We search 11 crystals that contain tin for one with an elastic constant C33 of 203.3 GPa, within 6.0 GPa. Each candidate is calculated in turn with PBEsol in the unnamed plane-wave code. Here are the mean nearest-neighbour distances of the candidates, from calculations done before.

| candidate | mean nearest-neighbour distance (Å) |
|---|---|
| MgZnSn2O6 (R3) | 2.0354 |
| Cu2Sn (I4/mmm) | 2.6029 |
| Ti2SnPbO6 (P4/mmm) | 2.1132 |
| Sc2FeGe2Sn4 (I4/mmm) | 2.6404 |
| GeSn2C (P-4m2) | 2.3510 |
| InAu2SnSb (P3m1) | 2.7996 |
| Sn2TeS3 (R-3m) | 2.6393 |
| Ge7Sn (P3m1) | 2.4833 |
| SnPb3Te2Se2 (R3m) | 3.0730 |
| CdSnO3 (R3c) | 2.0840 |
| GaAuSnS4 (I-4) | 2.3391 |

For crystals that contain tin, earlier results suggest that as the mean nearest-neighbour distance rises, the elastic constant C33 tends to fall. That helps in choosing which candidate to try.

1. We start with InAu2SnSb, which gives 83.6 GPa.
2. That falls short. A crystal with a smaller mean nearest-neighbour distance is next, namely GeSn2C at 2.3510 Å, giving 120.1 GPa.
3. The result is below the target. Next is MgZnSn2O6, with a smaller mean nearest-neighbour distance of 2.0354 Å, which gives 218.9 GPa.
4. A straight line through the last two results puts the target at a mean nearest-neighbour distance of about 2.0852 Å. Of the crystals left, CdSnO3 comes nearest, at 2.0840 Å, and gives 197.5 GPa.

This crystal meets the target of 203.3 GPa, so the search stops after four runs.